Search over strain along [010] under uniaxial stress for Zr2Ti3 (Cm), target volume per atom 19.061 Å³ within 0.004 Å³, using PBEsol in the unnamed plane-wave code. Runs are possible only at -0.5, 0, +0.5 and +1 %.

Run 1, at 0 %, gives 19.036 Å³. Because stretching a crystal usually gives it more volume and the current value is too low, +0.5 % is tried next. It gives 19.060 Å³. This lies within tolerance. No further runs are needed.